### Searching among crystals that contain titanium for a prescribed volume per atom

Among 13 crystals that contain titanium, we look for one whose volume per atom comes to 26.46 Å³ within 0.70 Å³, calculating the volume per atom with PBE in VASP for one candidate after another. Each candidate's mean atomic mass is known beforehand, as the following table shows.

| candidate | mean atomic mass (u) |
|---|---|
| TiAl4Ni3 (P4/mmm) | 41 |
| Ti2W (P6_3/mmc) | 93 |
| TiHg2 (fluorite) | 150 |
| TiS2 (P6_3/mmc) | 37 |
| TiSn5 (P6/mmm) | 107 |
| TiWN2 (P-3m1) | 65 |
| TiB3 (Cu3Au type) | 20 |
| TiHg3Sb2 (P6/mmm) | 149 |
| TiC3 (ReO3 type) | 21 |
| Ti3Al (P-62m) | 43 |
| TiMoGe4 (Cmmm) | 72 |
| BaTiO3 (P4/mmm) | 47 |
| Ti2H (Cmmm) | 32 |

Previous calculations on crystals that contain titanium indicate that the volume per atom is mostly larger where the mean atomic mass is higher. This relation, limited to crystals that contain titanium, is used to choose the next candidate.

1. The first candidate is TiAl4Ni3, whose volume per atom comes out as 13.13 Å³.
2. To raise the result, a crystal with a higher mean atomic mass is chosen, namely TiHg3Sb2 at 149 u, and it yields 26.45 Å³.

With this value inside the tolerance, the crystal in question has been found.